Among 10 crystals that contain germanium, I looked for one with an elastic constant C11 of 93.5 GPa, within 8.0 GPa, calculating the elastic constant C11 with PBE in CP2K for one candidate at a time.

For each candidate, the formation energy has been calculated previously and is given in the following table.

| candidate | structure | formation energy (eV/atom) |
|---|---|---|
| Si5Ge | P3m1 | 0.01 |
| GeSnO4 | I-4m2 | −1.34 |
| GePb2C | P-4m2 | 1.03 |
| Ge3Sn | P-6m2 | 0.06 |
| HfGe | rock salt | −0.60 |
| ZrGeO4 | P-4m2 | −2.24 |
| Ge4Se3S | P4/mmm | −0.24 |
| CdGeAs2 | I-42d | −0.10 |
| Ge2TeSe | R-3m | −0.16 |
| TiGeO3 | cubic perovskite | −2.01 |

For crystals that contain germanium, earlier results indicate that the elastic constant C11 is mostly lower where the formation energy is higher. The choice of candidates followed this.

Starting with HfGe, I obtained an elastic constant C11 of 269.4 GPa. The result being too high, the next candidate was GePb2C, which has a higher formation energy (1.03 eV/atom). It gave 60.5 GPa. To bring the value up, the next crystal needed a lower formation energy. I took Ge3Sn, with 0.06 eV/atom, and the result was 98.3 GPa. This is the crystal I was looking for, so the search ends here.